### Tuning the Fermi velocity of CuSnO2 (P4mm) by strain along [100] under uniaxial stress

The aim is to find the strain along [100] under uniaxial stress at which the Fermi velocity of CuSnO2 (P4mm) reaches 3.209 ×10⁵ m/s, within 0.020 ×10⁵ m/s. This is determined by calculations with PBE+D3(BJ) in GPAW 26.7.0. No settings other than -3, -1.5, 0, +1.5 and +3 % are accessible to calculation.

At 0 %, the first run yields 3.418 ×10⁵ m/s. With the value too high and the trend unknown, the next run is placed at +1.5 %, giving 3.310 ×10⁵ m/s.

Drawing a straight line through the two latest results gives about +2.9 % for the target. The run is made at +3 %, the nearest available setting, and yields 3.207 ×10⁵ m/s. As this is within the tolerance of the target value, no further runs were made. The search required three runs.